It is asked which of 12 point defects in crystals that contain zinc has a defect formation energy of 5.047 eV, within 0.100 eV. The defect formation energy is calculated with PBE in Quantum ESPRESSO for one candidate at a time. From earlier calculations, the outward shift of the neighbours is known for each of the candidates. The table below gives these values.

```json
[
  {"candidate": "ZnSe", "crystal structure": "wurtzite", "defect": "Zn-on-Se antisite, cell of 36 atoms", "mean outward shift of neighbours (Å)": 0.07},
  {"candidate": "ZnCd4TeSe4", "crystal structure": "R3m", "defect": "Se vacancy (site 4 of 4), cell of 29 atoms", "mean outward shift of neighbours (Å)": -0.16},
  {"candidate": "Zn2CdS3", "crystal structure": "P3m1", "defect": "S vacancy (site 6 of 6), cell of 35 atoms", "mean outward shift of neighbours (Å)": -0.08},
  {"candidate": "Mg2ZnCdO4", "crystal structure": "P4/mmm", "defect": "O vacancy (next to 4 Mg and 2 Zn), cell of 31 atoms", "mean outward shift of neighbours (Å)": 0.00},
  {"candidate": "Zn2SiO4", "crystal structure": "I-42d", "defect": "Zn vacancy, cell of 27 atoms", "mean outward shift of neighbours (Å)": 0.11},
  {"candidate": "MgZn3O4", "crystal structure": "Pm", "defect": "Zn vacancy (site 1 of 3), cell of 31 atoms", "mean outward shift of neighbours (Å)": 0.23},
  {"candidate": "Mn3Zn2O8", "crystal structure": "P6_3mc", "defect": "O vacancy (next to 3 Mn and 1 Zn), cell of 25 atoms", "mean outward shift of neighbours (Å)": 0.17},
  {"candidate": "Zn4Te2SeS", "crystal structure": "Amm2", "defect": "Te vacancy, cell of 31 atoms", "mean outward shift of neighbours (Å)": -0.31},
  {"candidate": "Zn3CdO4", "crystal structure": "P3m1", "defect": "O vacancy (site 4 of 4), cell of 31 atoms", "mean outward shift of neighbours (Å)": -0.12},
  {"candidate": "K2MgZnF6", "crystal structure": "Fm-3m", "defect": "Mg-on-K antisite, cell of 30 atoms", "mean outward shift of neighbours (Å)": 0.00},
  {"candidate": "MgZn2O3", "crystal structure": "Cmc2_1", "defect": "O vacancy (site 3 of 3), cell of 23 atoms", "mean outward shift of neighbours (Å)": -0.10},
  {"candidate": "ZnGeO3", "crystal structure": "R-3", "defect": "Zn-on-Ge antisite, cell of 40 atoms", "mean outward shift of neighbours (Å)": 0.11}
]
```

In earlier results for point defects in crystals that contain zinc, the defect formation energy mostly rises with the outward shift of the neighbours, a larger outward shift of the neighbours going with a higher defect formation energy. This trend guides the selection.

As the first candidate, the Te vacancy in Zn4Te2SeS is taken. Its defect formation energy comes out as 2.859 eV.

To raise the result, a crystal with a larger outward shift of the neighbours is required, and the O vacancy in Mg2ZnCdO4, with 0.00 Å, is selected. It gives 5.040 eV.

With this, the crystal that was sought has been found.